At what biaxial strain in the (0001) plane does LiCoO2 (R-3m) reach a mean nearest-neighbour distance of 1.948 Å, to within 0.002 Å? Calculations with PBEsol in VASP 6.6.1 can settle this. For this one, runs can be done at -1.2, 0, +1.2 and +2.4 % and nowhere in between.

The run at 0 % is the starting point, and it yields 1.951 Å.

At this point the result is too high. The physics helps here: stretching a crystal usually moves its atoms apart. So -1.2 % is the sensible next step, and it returns 1.942 Å.

Between -1.2 % and 0 % the result passes through 1.948 Å, yet both land outside the tolerance. There is no setting in between to try. Of the two, 0 % comes closer, giving 1.951 Å. Interpolating linearly, the target would be reached at roughly -0.4 %.